The question was which of 12 crystals of four elements has an effective hole mass of 1.756 mₑ, to within 0.080 mₑ. I calculated the effective hole mass for one candidate at a time with mBJ in VASP. Bear in mind that the structures were relaxed with a different method, PBE, before these runs.

Here are the band gaps of the candidates, as known from previous calculations:

| candidate | band gap (eV) |
|---|---|
| MgGeSn2O6 (R3) | 2.580 |
| LuYAl2O6 (P-3m1) | 5.405 |
| SiGeSn2O8 (Pmmm) | 2.525 |
| Ge2BiSbSe5 (Cm) | 0.510 |
| AlGa2AsP2 (P3m1) | 2.247 |
| NbGaPb2O6 (P4/mmm) | 1.799 |
| Zn2GaIn3O8 (Cm) | 2.385 |
| Mg2ZnAsP (P3m1) | 1.325 |
| Ga4SbAs2P (Pm) | 0.546 |
| Cd4TeSeS2 (Pm) | 1.442 |
| TaInSn2O6 (P4/mmm) | 2.537 |
| Ga5Sb2As2P (Cm) | 0.780 |

Earlier results for crystals of four elements show that those with a larger band gap mostly have a larger effective hole mass, and I used that to guide the choice.

I started with TaInSn2O6, which came out at 0.666 mₑ. Since the result is below the target, I picked LuYAl2O6, whose band gap is larger, at 5.405 eV. It came out at 1.742 mₑ. This crystal fits the target, so no further candidates needed checking.